## The volume per atom of crystals of space group Im-3m and a search for a target value

There are 13 crystals of space group Im-3m to choose from, and the one wanted has a volume per atom of 15.727 Å³, to within 0.500 Å³. Its volume per atom is found by calculations with PET-OMat-S in UPET 0.3.1, done for one candidate after another. The mean atomic mass of each candidate is already known and is listed in the table below.

```
candidate,mean atomic mass (u)
Al4Ni3Ru,48.13
Sc4AlRu3,63.75
La3ScAg4,111.65
Zr4Ir7Ge6,126.25
HfGa4,91.48
Ti4Ni7Ge6,61.06
Zn4Cr3Cu,60.13
In7Mo,112.46
W3Mo5,128.91
LiMg4B3N6,15.76
Li3ZnAg4,64.71
Si3Bi,73.31
Al3FeCo4,46.57
```

For crystals of space group Im-3m, previous calculations suggest that a higher mean atomic mass usually goes together with a larger volume per atom. The search made use of this trend.

Starting with La3ScAg4, the volume per atom comes out as 26.275 Å³.

This is too high, so the next candidate has a lower mean atomic mass: Al3FeCo4, with 46.57 u. It gives 11.549 Å³.

A linear estimate points to a mean atomic mass of about 65.03 u. Among the remaining crystals, Li3ZnAg4 is closest (64.71 u). For it, 15.860 Å³ is found.

After three runs, Li3ZnAg4 is found to meet the target, with 15.860 Å³.